We ask at which thickness of a film with (10-10) faces the ionisation energy of CdTe (wurtzite) reaches 6.090 eV, within 0.005 eV, and answer this with PBE0@PBE calculations in GPAW 26.7.0. The geometries were taken from an earlier relaxation with r2SCAN. No settings other than 4, 7.9, 11.9 and 15.8 Å were considered in the runs.

The search opens with a run at 11.9 Å, which gives 6.108 eV.
As the result is too high and the direction of change is not yet known, a second calculation at 7.9 Å follows, giving 6.140 eV.
The direction of that step was wrong. Trying 15.8 Å on the other side instead, the result is 6.093 eV.
With the result now inside the tolerance, the search ends. It required three runs in all.

The following table summarizes each of the runs described above, in order of execution.

```
thickness (Å),ionisation energy (eV)
11.9,6.108
7.9,6.140
15.8,6.093
```